**Screening crystals of two elements for a target electron mean free path at 300 K**

Out of 10 crystals of two elements, the goal is one with an electron mean free path at 300 K of 28.0 nm, within 0.8 nm. Candidates are calculated one after another with r2SCAN in the unnamed plane-wave code.

Earlier calculations give the following Fermi velocities for the candidates:

| candidate | mean Fermi velocity (×10⁵ m/s) |
|---|---|
| HfB (Cmcm) | 5.141 |
| PdRu (P4/nmm) | 4.762 |
| In2Ag (antifluorite) | 13.039 |
| TaMo2 (I4/mmm) | 8.148 |
| NaAu2 (P6/mmm) | 13.468 |
| VMo3 (Immm) | 6.881 |
| MoN (WC type) | 6.469 |
| WP (WC type) | 7.037 |
| CuPt (R-3m) | 7.976 |
| Ni2Si (I4/mmm) | 6.066 |

Among crystals of two elements, a higher Fermi velocity has mostly gone together with a longer electron mean free path at 300 K in earlier results, and we can use that to pick candidates.

The first candidate is WP, and its electron mean free path at 300 K comes out at 10.6 nm. Too low. A higher Fermi velocity should help, so In2Ag is next, with a Fermi velocity of 13.039 ×10⁵ m/s, and it gives 12.5 nm. We are below the target, so I chose NaAu2, which has a higher Fermi velocity (13.468 ×10⁵ m/s). The calculation gives 27.5 nm. So this crystal is the one, found after three runs.